At which thickness of a hydrogen-capped film with (001) faces does the electron affinity of Sn (diamond) come to 4.17 eV? The tolerance is 0.03 eV. Runs are done with PBEsol in VASP. The available settings are 6.5, 9.8, 13.1 and 16.3 Å. No others can be run.

Run 1, at 16.3 Å: 4.48 eV. Run one was at an extreme setting. The value was above the target. Only one direction is left to search. 13.1 Å was tried next. Result: 4.35 eV. The value moved toward the target but did not reach it. 9.8 Å, further on, gives 4.18 eV. Target met: 9.8 Å gives 4.18 eV. Runs made: three runs.